The volume per atom of crystals of space group Fddd and the search for a target value

The aim is to find which of 8 crystals of space group Fddd has a volume per atom of 13.902 Å³, within 0.200 Å³. The volume per atom is calculated for one candidate at a time with MACE-MPA-0 in MACE. The candidates and their known mean atomic masses are listed in the table.

| candidate | mean atomic mass (u) |
|---|---|
| In2Co | 96 |
| NbGe2 | 79 |
| MnSn2 | 97 |
| NbSn2 | 110 |
| CrSn2 | 96 |
| NbAl2 | 49 |
| NbSi2 | 50 |
| SiO2 | 20 |

For crystals of space group Fddd, earlier results show that a higher mean atomic mass mostly goes with a larger volume per atom, and the choice of candidates followed this trend.

NbSn2 is calculated first, with a result of 22.794 Å³. Too high, so a crystal with a lower mean atomic mass is tried: SiO2, at 20 u, which gives 14.015 Å³. This crystal is therefore the one the search was looking for.